Screening crystals that contain lithium by band gap

Which of 14 crystals that contain lithium has a band gap of 2.355 eV, within 0.200 eV? The band gap is calculated for one candidate at a time with PBEsol in FLEUR MaX-R8.1. The crystal structures were relaxed beforehand with a different method, PBE. The mean atomic mass is known for all candidates and is given below.

```
candidate,structure,mean atomic mass (u)
Li3In,Fm-3m,34
LiAgCl2,Pmn2_1,46
CsLiCl2,P4/nmm,53
Li2MnCoP2,P-4m2,32
LiRhO2,Fd-3m,35
LiErHg2,Heusler,144
LiFe3Co3Si2Ge2,R3m,50
Li2TiF6,P4_2/mnm,20
RbLi6BiO6,R-3m,31
Li7AuO4,R-3m,26
LiNdHg2,Heusler,138
Li4SO,P4/mmm,13
LiPb,Fd-3m,107
Li2TaNbO6,P4/mmm,38
```

For crystals that contain lithium, earlier results give a useful rule: when the mean atomic mass is higher, the band gap is mostly smaller. The choice below follows this rule. We start with LiErHg2, which gives 0.000 eV. The value is short of the target, so a crystal with a lower mean atomic mass comes next. For LiPb, with 107 u, the result is 0.000 eV. To raise the result, we choose a lower mean atomic mass. The candidate LiAgCl2 (46 u) gives 2.247 eV. This crystal meets the target of 2.355 eV within the tolerance. The search ends here, after three runs.